## Candidates among crystals of three elements for a required density

Which of 12 crystals of three elements has a density of 3.3 g/cm³, within 0.2 g/cm³? The density is calculated with PET-OMat-S in UPET, one candidate at a time. The candidates are listed below together with their known mean atomic mass.

<table>
<tr><th>candidate</th><th>mean atomic mass (u)</th></tr>
<tr><td>WMoO6 (P4cc)</td><td>47</td></tr>
<tr><td>MgZnSe2 (Fd-3m)</td><td>62</td></tr>
<tr><td>CsRb2Ga9 (I-4m2)</td><td>78</td></tr>
<tr><td>LaNbC2 (R-3m)</td><td>64</td></tr>
<tr><td>Al3Ga4P7 (R3m)</td><td>41</td></tr>
<tr><td>NiPtSi3 (P3m1)</td><td>68</td></tr>
<tr><td>Al2CuAg (P-6m2)</td><td>56</td></tr>
<tr><td>Li2As2C (I4/mmm)</td><td>35</td></tr>
<tr><td>BaAl3Cu (I4mm)</td><td>56</td></tr>
<tr><td>InB3P4 (P-4m2)</td><td>34</td></tr>
<tr><td>Y2AgGe2 (P4/mbm)</td><td>86</td></tr>
<tr><td>Lu2NiIr (Heusler)</td><td>150</td></tr>
</table>

For crystals of three elements, a higher density has mostly been found together with a higher mean atomic mass in earlier results, and candidates are chosen on this basis.

For MgZnSe2, the first candidate, a density of 5.1 g/cm³ is calculated.

Since the result is too high, a lower mean atomic mass is required. The candidate Al3Ga4P7 (41 u) gives 3.3 g/cm³.

This is the crystal that was sought, and the search ends after two runs.